### Tuning the mean nearest-neighbour distance of ZnCd3Te4 (P-43m) by varying the share of Te replaced by Se

Using PBE in Quantum ESPRESSO 7.5, we searched for the share of Te replaced by Se at which the mean nearest-neighbour distance of ZnCd3Te4 (P-43m) came to 2.6726 Å, within 0.0100 Å. Because runs were possible at 0, 25, 50, 75 and 100 % only, the search was restricted to this set of settings.

The search began at 50 %, with a result of 2.6362 Å. The value was below the target. Since one run could not show the direction, a second run was made at 0 %, which gave 2.7638 Å. The last two runs, joined by a straight line, pointed to about 36 %. Since the nearest available setting was 25 %, the run was made there. It gave 2.6665 Å. Since this lay within the tolerance, no further runs were needed, and three runs had been made in total.